This search targets a band gap of 2.331 eV (within 0.200 eV) among 12 crystals of three elements. I calculate candidates one by one with HSE06 in VASP. Before these calculations, I relaxed the crystal structures with a different method, PBEsol. I use the known mean atomic mass of the candidates, given below, to guide the search.

| candidate | mean atomic mass (u) |
|---|---|
| SrHF (half-Heusler) | 35.88 |
| LiCu7O4 (C2/m) | 42.98 |
| ZnCuTe2 (P4/mmm) | 96.03 |
| Hf3SiO8 (P2/m) | 57.63 |
| Cu2IBr (P-4m2) | 83.47 |
| MgWO4 (I4_1/amd) | 45.36 |
| Li3AuO (Pm-3m) | 46.76 |
| CsRe2O6 (Fd-3m) | 66.81 |
| ScGaN2 (P-4m2) | 35.67 |
| ZrGe3O8 (Pm) | 36.43 |
| Cd6Te5Se (P-3m1) | 115.95 |
| Na2MnF4 (I4/mmm) | 25.27 |

In earlier results for crystals of three elements, candidates with a higher mean atomic mass mostly showed a smaller band gap. I choose the next candidate accordingly.

For the first candidate, Li3AuO, the calculation gives 1.013 eV. The value lies below the target, so I select ScGaN2, with a lower mean atomic mass of 35.67 u. I find 3.181 eV. Drawing a straight line through the two most recent results, I place the target at a mean atomic mass of about 40.02 u. Among those left, LiCu7O4 (42.98 u) lies nearest and gives 2.433 eV. This crystal matches the target of 2.331 eV within the tolerance, so it is the one I was looking for. The search took three runs.